At which biaxial strain in the (001) plane does the strain normal to the plane of WMoSe2S2 (Pm) come to -0.826 %, within 0.200 %? I tried to answer this with r2SCAN+D3(BJ) calculations in VASP. Only the following settings could be computed: -3, -1.5, +1.5 and +3 %.

I started at -1.5 % and got 0.850 %. So far the value was too high. It is well established that a crystal that is stretched in a plane usually gets thinner across it, so the next setting to try was +3 %, and it gave -1.607 %. Fitting a straight line to the last two runs points to about +1.6 %. The nearest setting, +1.5 %, gives -0.815 %. This falls within the tolerance, and I stopped there.